## Screening crystals that contain zirconium for a target band gap

Which of 11 crystals that contain zirconium has a band gap of 2.82 eV, within 0.10 eV? The band gap is calculated for one candidate at a time, with r2SCAN+rVV10 in VASP 6.6.1. Relaxation of the structures was done earlier, with r2SCAN. The candidates and their known mean atomic masses are listed below.

| candidate | structure | mean atomic mass (u) |
|---|---|---|
| Sr3ZrTi2O9 | P4/mmm | 40 |
| ZrGeO4 | P2_1/c | 38 |
| ZrHfW2S8 | C2/m | 74 |
| ZrHfCrN3 | P3m1 | 61 |
| SrCaZr2O6 | I-42m | 41 |
| ZrC | P6_3mc | 52 |
| CaZrO3 | Pnma | 36 |
| ZrSiO4 | R-3m | 31 |
| ZrHf2Ti2N5 | Imm2 | 61 |
| Zr3Hf2C5 | R-3m | 69 |
| ZrWMo2Si4 | Pmm2 | 72 |

Earlier results for crystals that contain zirconium show a trend. Those with a higher mean atomic mass mostly have a smaller band gap. We use this to guide the choice.

For Sr3ZrTi2O9, the first candidate, the calculated band gap is 2.23 eV. Too low. A crystal with a lower mean atomic mass is next. CaZrO3 has 36 u and gives 2.79 eV. The result is close enough to the target of 2.82 eV. This crystal is the answer, found after two runs.